With PBEsol in GPAW, 11 crystals of space group P3m1 are calculated one at a time until a maximum zone-centre phonon frequency without LO shift within 20 cm⁻¹ of 143 cm⁻¹ is found. Earlier calculations give the following values of volume per atom for the candidates.

| candidate | volume per atom (Å³) |
|---|---|
| CdHg2Te2Se | 32.5 |
| HfWC | 13.8 |
| InAlN2 | 12.9 |
| AlCuTe2 | 27.0 |
| Al2InAsP2 | 22.9 |
| VGe2B | 14.8 |
| Al3AsP2 | 21.3 |
| CaPb2SbP | 29.6 |
| CdPbTe2 | 39.2 |
| In2AsP | 26.7 |
| ZnSnN2 | 13.4 |

Earlier work on crystals of space group P3m1 shows that a larger volume per atom is mostly found together with a lower maximum zone-centre phonon frequency without LO shift, and this is used to direct the search. The calculation of InAlN2, as first candidate, yields 707 cm⁻¹. This is too high, so a crystal with a larger volume per atom is taken next: CdPbTe2, with 39.2 Å³. It gives 145 cm⁻¹. This crystal is therefore the one sought, and no further candidates are examined.